The task is to find which of 13 crystals of four elements has a shear modulus of 14.6 GPa, give or take 2.0 GPa. Each candidate is calculated in turn with SevenNet-0, using SevenNet. The starting point is the volume per atom of each candidate, which earlier calculations have already supplied:

\begin{tabular}{lrr}
\hline
candidate & structure & volume per atom (Å³) \\
\hline
Al2Ga3InSb6 & P3m1 & 31.2 \\
Ca2MnFeSi2 & P-4m2 & 19.5 \\
HfTi2MoO8 & C2/m & 11.6 \\
Na2ZnSnO4 & C2/m & 11.9 \\
Ba2NbFeO6 & Amm2 & 14.1 \\
Sr2ZrSnO6 & Pmm2 & 14.4 \\
W2MoSi5Ge & Cm & 14.0 \\
LiMn6In3Sb3 & P-6m2 & 17.8 \\
K2TaNbO6 & P4/mmm & 13.2 \\
ErNbInC & P6\_3mc & 18.3 \\
Cd3HgSe2S2 & P3m1 & 28.3 \\
SrNbRu2O6 & Fm-3m & 11.9 \\
Mn2Al2SiGe & P4mm & 14.4 \\
\hline
\end{tabular}

Previous results for crystals of four elements point to a pattern. Those with a larger volume per atom tend to have a lower shear modulus, and this pattern steers the search.

We start with Na2ZnSnO4. Its shear modulus is 50.1 GPa.

Too high, so we move to a larger volume per atom. The choice is Ca2MnFeSi2, whose volume per atom is 19.5 Å³, and its result is 24.8 GPa.

To bring the value down toward the target, we take Cd3HgSe2S2, with a larger volume per atom of 28.3 Å³. Its result is 13.4 GPa.

This result is within the tolerance, and so this crystal is the answer to the search.